For Sc2Si2O7 (Fd-3m), the mean nearest-neighbour distance depends on the shear strain between [001] and [110]. The aim is to find the setting that gives 1.840 Å within a tolerance of 0.001 Å, and PBEsol calculations in VASP are used for this. It is assumed that runs are possible at 0, +2.25, +4.5 and +6.75 % and at no other settings.

The search is begun at 0 %, where 1.846 Å is found.

At the first setting, which lies at one end of those available, the value is too high. It follows that the next candidate is +2.25 %. This run gives 1.839 Å.

This value is accepted, as it lies within the tolerance of the target.